A crystal of specified density of states near the Fermi level from films that contain titanium

Among 14 films that contain titanium, one with a density of states near the Fermi level of 0.372 states/eV per atom, within 0.020 states/eV per atom, is sought. Candidates are calculated one at a time with PBE in the unnamed plane-wave code.

Values of mean nearest-neighbour distance for the candidates, taken from earlier calculations:

| candidate | crystal structure | film | mean nearest-neighbour distance (Å) |
|---|---|---|---|
| HfTiMo2C4(010) | C2/m | 7.8 Å | 2.0811 |
| TiRe2Mo(110) | Heusler | 8.8 Å | 2.6310 |
| Hf2TiWC4(010) | C2/m | 7.9 Å | 2.1144 |
| TiVSi4(010) | Amm2 | 7.0 Å | 2.4535 |
| TiTaAlC(11-20) | P6_3mc | 6.1 Å | 2.2324 |
| Ti2AlSi(010) | – | 7 Å, Al at the surface | 2.5285 |
| Ti3CoPd2Ge3(010) | Amm2 | 17.2 Å | 2.5075 |
| HfTi3CN3(11-20) | R3m | 7.7 Å | 2.0550 |
| Ti2AlHg(110) | – | 8 Å, Hg at the surface | 2.8247 |
| TiVO4(010) | Cmmm | 13.1 Å | 1.8723 |
| TiAl3(100) | I4/mmm | 7.8 Å | 2.7523 |
| ZrTiSi2(100) | Pmn2_1 | 5.6 Å | 2.5031 |
| Ti5Si3C2(010) | – | 9 Å, C at the surface | 2.1387 |
| TiAl2(100) | Cmmm | 9.8 Å | 2.7487 |

In earlier results for films that contain titanium, the density of states near the Fermi level is mostly higher where the mean nearest-neighbour distance is larger. Candidates are chosen accordingly. The first candidate is TiRe2Mo(110), with a density of states near the Fermi level of 0.864 states/eV per atom. This is too high, so a crystal with a smaller mean nearest-neighbour distance comes next: HfTi3CN3(11-20), with 2.0550 Å. It gives 0.397 states/eV per atom. Since the value is too high, the search moves to a smaller mean nearest-neighbour distance: TiVO4(010) (1.8723 Å), giving 0.370 states/eV per atom. The value falls inside the tolerance, so the search stops with this crystal.